For Mg3Zn5O8 (Pm), the transverse strain is to reach 0.7 %, within 0.1 %. The strain along [001] under uniaxial stress needed for this is found with LDA calculations in VASP. Values can be obtained at -2, -1, +1 and +2 %, but not in between.

The search starts at +2 %. This gives -0.7 %.

The next run uses -1 % and gives 0.4 %. This choice follows from the last result, which was too low, and from the fact that a crystal that is stretched in one direction usually shrinks across it.

A straight line through the last two points crosses the target at about -1.8 %. The run at -2 %, the nearest setting, gives 0.7 %.

With this, the target is reached. Three runs were needed in total.